Finding a crystal with a target band gap among crystals that contain germanium

This search targets a band gap of 4.2 eV (within 0.1 eV) among 12 crystals that contain germanium. I calculate candidates one by one with PBE0@PBE in GPAW 26.7.0. For the crystal structures, I relied on a prior relaxation performed with PBEsol. I use the known mean atomic mass of the candidates, given below, to guide the search.

| candidate | structure | mean atomic mass (u) |
|---|---|---|
| GeO2 | P4_32_12 | 34.88 |
| Al2SiGeO7 | Cm | 24.24 |
| ZrSiGe2O8 | P2/m | 32.71 |
| SiGeSnN4 | Cm | 39.35 |
| Na4GeO4 | P-1 | 25.40 |
| GeSn3O8 | C2/m | 46.40 |
| ZrSi2GeO8 | P3m1 | 29.00 |
| WGe3Pb3O12 | R3 | 63.96 |
| Zr2GePbO6 | P4/mmm | 55.83 |
| Mg2GeSnO6 | R3 | 33.59 |
| SiGeSn2Se4S4 | C2 | 65.19 |
| GeSnTeS | P4mm | 87.75 |

I guide the selection by a trend seen in earlier results for crystals that contain germanium: a higher mean atomic mass mostly comes with a smaller band gap. ZrSi2GeO8 is calculated first and gives 6.7 eV. With the result above the target, I move to Zr2GePbO6, whose mean atomic mass of 55.83 u is higher. The calculation gives 3.8 eV. Drawing a straight line through the two most recent results, I place the target at a mean atomic mass of about 52.13 u. Among those left, GeSn3O8 (46.40 u) lies nearest and gives 3.4 eV. The result for GeSn3O8 moved away from the target, against the rule of thumb, so the mean atomic mass is not all that matters. Since the value is too low, the next candidate should have a lower mean atomic mass. I take SiGeSnN4 (39.35 u), which yields 3.0 eV. Contrary to the rule of thumb, SiGeSnN4 lies further from the target, which shows that the mean atomic mass alone does not decide the outcome. Since the value is too low, the next candidate should have a lower mean atomic mass. I take ZrSiGe2O8 (32.71 u), which yields 4.3 eV. This crystal matches the target of 4.2 eV within the tolerance, so it is the one I was looking for. The search took five runs.